For GaN (P-6m2) we seek the isotropic strain that brings its pressure to -14.2 GPa, allowing a tolerance of 3.0 GPa. The calculations are run with PBEsol in the unnamed plane-wave code. Runs are available at -5.24, -1.12, +1.48 and +5.45 % only, so the answer must be sought among these settings.

We begin at +1.48 % and obtain -7.7 GPa. As the current value is too high and compressing the lattice raises the pressure, the search moves to +5.45 %. This gives -20.9 GPa. No available setting meets the tolerance. The target, -14.2 GPa, falls between the results at the neighbouring settings +1.48 % and +5.45 %, and the nearer of them is +1.48 %, giving -7.7 GPa. Interpolating linearly between the two, we would reach the target at roughly +3.4 %.